This section asks what pressure brings the density of CaCO3 (R-3c) to 2.86 g/cm³. A tolerance of 0.01 g/cm³ applies, and the calculations use r2SCAN in GPAW 26.7.0. Calculations are available only at 0, 2.5, 5 and 7.5 GPa.

The first setting tried is 0 GPa. It gives 2.70 g/cm³. Because pressure raises the density, the search can respond to a value that is too low in a definite way. It continues with 5 GPa. That run gives 2.86 g/cm³. With this value the target is reached within the tolerance. The search is complete.